## Finding the pressure that gives TiTaCN (R3m) its wanted Fermi velocity

At which pressure does the Fermi velocity of TiTaCN (R3m) reach 6.772 ×10⁵ m/s, within 0.010 ×10⁵ m/s? Calculations with r2SCAN in VASP answer this. The available runs use 0, 2, 4 and 6 GPa, and nothing lies in between.

We start at 6 GPa and obtain 6.898 ×10⁵ m/s. The search starts at the end of the available range, but the value there is too high. As a result, every remaining candidate lies on one side, and 4 GPa comes next. It yields 6.835 ×10⁵ m/s. A linear estimate from the last two runs puts the target near 2.0 GPa. We run the nearest available setting, 2 GPa, and obtain 6.768 ×10⁵ m/s. This meets the target of 6.772 ×10⁵ m/s within the tolerance, after three runs in total.